Locating a crystal with a set mean nearest-neighbour distance among crystals that contain cadmium

Which of 10 crystals that contain cadmium has a mean nearest-neighbour distance of 2.7458 Å, within 0.0400 Å? Candidates are run in turn with PBEsol in GPAW 26.7.0. For guidance, the mean atomic mass of each candidate is known and tabulated here.

```
candidate            mean atomic mass (u)
CsCdP (P4/nmm)                         92
MgZn2CdO4 (I4/mmm)                     41
Cd3PbSeS3 (P3m1)                       90
NaCdC12 (P6/mmm)                       20
Cd6Te2Se3S (C2/m)                     100
Zn2CdO3 (I-4m2)                        49
CsCdBr3 (P6_3/mmc)                     97
MnCdBi2 (P4/nmm)                      146
MgZn2CdSn2O8 (C2/m)                    45
SrCa6Cd (P4/mmm)                       55
```

The choice of candidates follows a trend seen earlier for crystals that contain cadmium. Where the mean atomic mass is higher, the mean nearest-neighbour distance is mostly larger as well. Run 1: MnCdBi2, 2.9881 Å. Since the result is above target, Cd6Te2Se3S is chosen for its lower mean atomic mass of 100 u. It gives 2.7697 Å. This is the crystal that was looked for, and the search ends.